**Selecting from films that contain scandium by band gap**

Target: a band gap of 2.749 eV ± 0.100 eV, sought among 13 films that contain scandium. Each candidate is a separate PBEsol calculation in VASP. For each candidate, the mean nearest-neighbour distance is already known from earlier calculations and is given here.

| candidate | crystal structure | film | mean nearest-neighbour distance (Å) |
|---|---|---|---|
| ScIn2Se3(001) | – | 8 Å, In at the surface | 2.73 |
| Sc2GaN3(110) | I4/mmm | 6.6 Å | 2.12 |
| Sc2ZnAgGe2(10-10) | – | 8 Å, Zn at the surface | 2.65 |
| ScOF(010) | P2_1/c | 7.7 Å | 2.00 |
| MgSc2Al(110) | – | 7 Å, Mg at the surface | 2.93 |
| ScAlN2(010) | Pmmn | 6.5 Å | 2.08 |
| ScZnAlO4(11-20) | R3m | 8.1 Å | 1.91 |
| ScNbO4(001) | P2/c | 5.1 Å | 1.89 |
| LaMg2ScGa2(110) | – | 9 Å, La at the surface | 2.74 |
| ScBN2(11-20) | P3m1 | 9.1 Å | 1.60 |
| Sc2AlN3(010) | C2/c | 9.3 Å | 2.03 |
| ScP(001) | rock salt | 10.5 Å | 2.59 |
| Sc2Al(10-10) | P6_3/mmc | 4.2 Å | 2.82 |

For films that contain scandium, earlier results link a larger mean nearest-neighbour distance to a smaller band gap in most cases, so candidates were chosen with this in mind. The first candidate is ScIn2Se3(001), with a band gap of 0.000 eV. As the result falls short of the target, the next candidate has a smaller mean nearest-neighbour distance. ScNbO4(001) (1.89 Å) yields 2.828 eV. This crystal meets the target within the tolerance, and the search finished after two runs.